One at a time, 11 crystals of space group Cm are calculated with r2SCAN in VASP 6.6.1 until one has a band gap of 3.87 eV, within 0.20 eV.

Earlier calculations give the volume per atom of each candidate:

| candidate | volume per atom (Å³) |
|---|---|
| W2N3 | 10.95 |
| Ga3BAs4 | 20.28 |
| ScAl7N8 | 10.87 |
| CuI | 23.32 |
| PtS2 | 20.33 |
| HfO2 | 11.15 |
| Ga3AlAs4 | 22.79 |
| AlGa3P4 | 20.33 |
| Al2GaN3 | 10.74 |
| MgZn3O4 | 11.85 |
| ScAl3N4 | 11.35 |

In earlier results for crystals of space group Cm, volume per atom and band gap mostly move in opposite directions, a larger volume per atom coming with lower values of band gap. The next candidate is chosen accordingly.

1. Calculated first, Ga3BAs4 gives 0.67 eV.
2. The value is too low, so Al2GaN3 is tried next for its smaller volume per atom of 10.74 Å³. It gives 3.88 eV.

The search therefore ends here with the crystal sought.